Goal: a lattice parameter a of 5.90 Å for GeSb2Te2Se2 (I-4m2), within 0.01 Å, by adjusting the pressure. All runs use MACE-MPA-0 in MACE. In this workflow I am limited to the settings 0, 1, 2 and 4 GPa.

I start at 0 GPa, which gives 5.98 Å.

So far the result has been too high. Pressure usually shortens the lattice parameters, which is why I chose 2 GPa for the next run. The result was 5.90 Å.

This result is close enough to the target of 5.90 Å, and I end the search after two runs.